Which of 10 crystals that contain magnesium has a band gap of 3.381 eV, within 0.200 eV? The band gap is calculated for one candidate at a time, with G0W0@PBE in VASP. The geometries come from an earlier relaxation with LDA. The table lists the candidates with their known mean atomic mass.

```
candidate	structure	mean atomic mass (u)
MgZn2S3	P3m1	41.87
Mg2HfPbO6	Amm2	53.03
MgZnSi2O6	R3	24.18
MgZn2O3	P3m1	33.84
MgZnO2	R-3m	30.42
MgSnO3	R-3	38.20
MgGeO3	R-3	28.99
MgZnO2	P3m1	30.42
MgSiO3	R-3	20.08
MgZn2Se3	P3m1	65.33
```

Among crystals that contain magnesium, a higher mean atomic mass mostly goes with a smaller band gap, according to earlier results. The search made use of this.

1. The search starts with MgSnO3. The result is 4.822 eV.
2. This exceeds the target. Mg2HfPbO6 is chosen next, since its mean atomic mass of 53.03 u is higher. The result is 1.898 eV.
3. By a linear estimate, the target lies at a mean atomic mass of about 45.51 u. The nearest candidate left is MgZn2S3 (41.87 u). It gives 3.775 eV.

Of the values computed in three runs, the one for MgZn2S3 (3.775 eV) came closest. By those results and the search rule, the wanted crystal should have a mean atomic mass between 41.87 u and 53.03 u. No untried candidate falls there, so the search ends without a result.